The task is to find the uniaxial strain along z that brings the volume per atom of SiC (zinc blende) to 10.05 Å³, within 0.02 Å³, using LDA in the unnamed code. Our options for the calculation are -3, -2.5, -1.5, -1, -0.5, 0, +0.5, +1.5, +2.5 and +3 %. Any answer has to be one of these.

We start at 0 % and get 10.14 Å³. We are too high at this point. The physics helps here: stretching a crystal usually gives it more volume. So we move to -1 %, and that gives 10.04 Å³. So we are within the tolerance of the target and can stop here.